At which biaxial strain in the (0001) plane does the mean nearest-neighbour distance of Li2HCl (R-3m) reach 2.3178 Å, within 0.0020 Å? Calculations with WC in SIESTA answer this question. At present, runs can be set up at 0, +1, +2 and +3 % only.

The first run, at 0 %, gives 2.3033 Å. It is known that stretching a crystal usually moves its atoms apart. As the current value is too low, the next setting is +2 %, and it gives 2.3325 Å. The last two runs, joined by a straight line, point to about +1.0 %. Taking the nearest setting, +1 %, gives 2.3177 Å. That is close enough to 2.3178 Å, so the search stops after three runs.